Calculations with AM05 in SIESTA are used to find the biaxial strain in the (0001) plane at which the mean nearest-neighbour distance of LiGaGe (P6_3mc) comes to 2.628 Å, within 0.004 Å. The available runs cover -2, -1, 0, +1 and +2 % and nothing in between.

The first run, at 0 %, gives 2.606 Å.

It is known that stretching a crystal usually moves its atoms apart. With the current value too low, the search moves to +1 % and obtains 2.627 Å.

The value meets the target of 2.628 Å within the tolerance. The search is complete after two runs.